**Finding the biaxial strain in the (100) plane at which TiRuO4 (P-42_1m) reaches a wanted volume per atom**

For TiRuO4 (P-42_1m), we ask which biaxial strain in the (100) plane gives a volume per atom of 10.846 Å³, with a tolerance of 0.006 Å³, and answer it with MACE-MPA-0 runs in MACE 0.3.16. Runs can be performed at -1, -0.5, 0, +0.5 and +1 %, but not at any intermediate setting.

At 0 %, the first result is 10.820 Å³. Because stretching a crystal usually gives it more volume, a value that is too low points toward +0.5 %. That run gives 10.847 Å³.

This is within the tolerance, so the search ends here after two runs. Interpolated between the runs, 10.846 Å³ is reached at roughly +0.481 %.